Using EAM in LAMMPS, I look for the strain along [001] under uniaxial stress at which WMo (Cmmm) reaches a transverse strain of -0.23 %, within 0.05 %. The settings I can compute are limited to -1.6, -0.8, +0.8 and +1.6 %.

I start at -1.6 % and obtain 0.51 %. My current result is too high, and a crystal that is stretched in one direction usually shrinks across it. I therefore chose -0.8 % and obtained 0.25 %. A straight line through the last two runs reaches the target at about +0.68 %. The nearest available setting is +0.8 %, which gives -0.24 %. This meets the target within the tolerance, which ends the search after three runs.